The question here is at which biaxial strain in the (100) plane the volume per atom of FeNi (C2/m) reaches 11.522 Å³, within 0.020 Å³. We answer it with PBE calculations in VASP. Runs can be done at -1.5, -0.75, 0, +0.75 and +1.5 %, but not at any setting in between or beyond.

The search begins at −0.75 %, with a result of 11.237 Å³. The value we have is too low, and we know that stretching a crystal usually gives it more volume. That points us to +0.75 %. This run gives 11.471 Å³. The last step went the right way but not far enough, so the next run is at +1.5 %, further on. It gives 11.586 Å³. The target of 11.522 Å³ sits between the results of two neighbouring settings, +0.75 % and +1.5 %, but neither result is close enough. +0.75 % is the nearer of the two, with 11.471 Å³. Joining the two results with a straight line gives an estimate of about +1.08 %.